For KTi2TaO6 (P4mm), the maximum atomic spin moment depends on pressure. The aim is a value of 1.239 μB, within 0.003 μB. The calculations are done with HSE03 in the unnamed code. These calculations used fixed structures. They had been relaxed earlier with PBE. The settings at which a calculation may be performed are restricted to 0, 5, 10 and 15 GPa.

Start at 15 GPa. The result is 1.248 μB. An end setting was tried first, and the value was too high. The remaining settings all lie on one side of it. Next comes 5 GPa, which gives 1.220 μB.

A linear estimate puts the target near 11.8 GPa. The nearest setting available is 10 GPa. There the result is 1.240 μB. The value is close enough to the target. No further runs are needed.